The aim is to find the strain along [100] under uniaxial stress at which Ti2RuMo2 (I4/mmm) has a density of 8.824 g/cm³, within 0.010 g/cm³. The density is calculated with PBEsol in VASP 6.6.1. Calculations are available only at -2.4, -1.2, 0, +1.2 and +2.4 %.

We start at 0 %, which gives 8.709 g/cm³. It is known that stretching a crystal usually lowers its density. With the value so far too low, the search moves to -2.4 %, which yields 8.825 g/cm³. This run is within the tolerance, and the search concludes after two runs. An exact value of 8.824 g/cm³ corresponds, by interpolation between the runs, to about -2.38 %.